I want the share of Mg replaced by Cu at which MgO (rock salt) has a density of states near the Fermi level of 0.167 states/eV per atom, to within 0.030 states/eV per atom. To find it, I run r2SCAN+D3(BJ) calculations in VASP 6.6.1. The structures used here had already been relaxed with r2SCAN. I can only carry out calculations at 25, 50, 75 and 100 % and at no other setting.

My first calculation is at 75 %, and the result is 0.529 states/eV per atom. The value is above the target. To learn which direction lowers it, I run a second point at 25 % and get 0.167 states/eV per atom. This is within the tolerance, so the search ends here after two runs.